At which thickness of a film with (11-20) faces does the mean nearest-neighbour distance of MoC (WC type) reach 2.078 Å, within 0.002 Å? We answer this with calculations using PBEsol in GPAW 26.7.0. Only a fixed set of settings is available. These are 5.8, 7.2, 8.7 and 10.1 Å.

The first run is at 10.1 Å. It gives 2.123 Å. The first run sits at one end of the available settings. Its value is too high. Settings on one side remain to be tried. Next comes 8.7 Å, with a result of 2.113 Å. The direction was right, but the step was too small. The next run is at 7.2 Å. The result is 2.101 Å. The result moved toward the target and stopped short. The next setting is 5.8 Å, further on. It yields 2.078 Å. The value lies within the tolerance. We stop after four runs.